I looked for the biaxial strain in the (100) plane that brings the volume per atom of MgMnZnN3 (Cc) to 11.77 Å³, within 0.03 Å³, using PET-OMat-S in UPET 0.3.1. For reference, the setup only allows runs at -2.4, -1.2, 0, +1.2 and +2.4 %.

I started at +1.2 % and got 11.92 Å³. The value so far is too high. Since stretching a crystal usually gives it more volume, the next setting to try is 0 %, which gave 11.76 Å³. This one is inside the tolerance, which ends the search.